Uniaxial strain along z as a control on the pressure of CaS (rock salt)

We ask at which uniaxial strain along z the pressure of CaS (rock salt) reaches 1.7 GPa, within 0.2 GPa, and answer this with PBE calculations in the unnamed code. No settings other than -2.5, -2, -1, -0.5, +0.5, +1, +1.5, +2 and +3 % were considered in the runs.

The first run, at -1 %, gives 0.6 GPa. The current value is too low, and the physics offers a clear guide here: stretching a crystal lowers the pressure in it. Following this, the search turns to -2 %, where the value is 1.2 GPa. A straight line through the last two runs reaches the target at about -2.83 %. The nearest available setting is -2.5 %, which gives 1.6 GPa. With the result now inside the tolerance, the search ends. It required three runs in all.

The following table summarizes each of the runs described above, in order of execution.

```
strain (%)	pressure (GPa)
-1	0.6
-2	1.2
-2.5	1.6
```